Aim: find the pressure at which the band gap of NaBr (rock salt) reaches 4.7 eV, within 0.1 eV. Calculations with PBE in Elk answer this. The crystal structures were relaxed beforehand with PBEsol, a different method. Only the settings 0, 2, 4 and 6 GPa can be computed.

The search starts at 0 GPa. The result is 4.2 eV. The first run used a setting at one end of the range. Its value was too low. Only settings on one side remain. The next run uses 2 GPa. It gives 4.5 eV. Drawing a straight line through the last two results points to about 3.3 GPa. The next run is at 4 GPa, the nearest possible. It gives 4.7 eV. This is close enough. The search stops.